## Tuning the volume per atom of Pb (bcc) by isotropic strain

The task is to find the isotropic strain at which Pb (bcc) has a volume per atom of 29.98 Å³, to within 0.06 Å³. The calculations use PBEsol in the unnamed code. The choice of settings is limited to -4.42, -1.93, -0.16 and 0 %.

We start at -1.93 % and obtain 28.31 Å³. It is known that a stretched lattice has more volume per atom. The value so far is too low, so the next run uses -0.16 %, with a result of 29.87 Å³. From the last two runs, a linear estimate gives roughly -0.04 %. The nearest setting is 0 %, with a result of 30.01 Å³. The result lies within the tolerance, and the target of 29.98 Å³ is met after three runs.